Finding the biaxial strain in the (110) plane at which EuTiO3 (cubic perovskite) reaches a chosen mean nearest-neighbour distance

Problem: at which biaxial strain in the (110) plane does the mean nearest-neighbour distance of EuTiO3 (cubic perovskite) reach 2.135 Å, within 0.001 Å? We answer this with SevenNet-0 calculations in SevenNet 0.13.0. Calculations are available only at the following settings: -2.4, -1.2, 0, +1.2 and +2.4 %.

To start, we try 0 %, which gives 2.131 Å. The value so far is too low. Because stretching a crystal usually moves its atoms apart, the next setting should lie on the side this indicates, so we try +2.4 %. It gives 2.135 Å. Since this result is within the tolerance of the target, no further run is needed.